Among 8 crystals that contain antimony, the aim is to find one with a density of 6.1 g/cm³, within 0.1 g/cm³. The density is calculated with r2SCAN in GPAW 26.7.0, one candidate at a time. The table below lists the candidates together with their mean atomic mass, which is already known.

```
candidate    structure  mean atomic mass (u)
Al2SbAs         P4/mmm                    63
SrCd2Sb2         P-3m1                   111
In2SbP          P4/mmm                    96
Zn3Sb2P4         P-43m                    63
PdSb         NiAs type                   114
GaIn3Sb2As2       Pmm2                   101
CsLi2Sb        Heusler                    67
BSbP2            P-4m2                    49
```

Earlier results for crystals that contain antimony show that a higher mean atomic mass mostly goes with a higher density. This trend guides the choice of candidates.

The calculation begins with BSbP2 and yields 4.5 g/cm³. The target lies above this value. The next crystal should have a higher mean atomic mass, and CsLi2Sb, at 67 u, is chosen. Its result is 3.9 g/cm³. The result for CsLi2Sb moved away from the target, against the rule of thumb. The mean atomic mass is therefore not all that counts. The search goes on. Since the result is too low, a candidate with a higher mean atomic mass is chosen. GaIn3Sb2As2 has a mean atomic mass of 101 u and gives 5.6 g/cm³. Fitting a straight line through the last two results points to a mean atomic mass of about 111 u. SrCd2Sb2 is the closest candidate left, at 111 u, and gives 6.0 g/cm³. It meets the target of 6.1 g/cm³ within the tolerance. The search ends after four runs.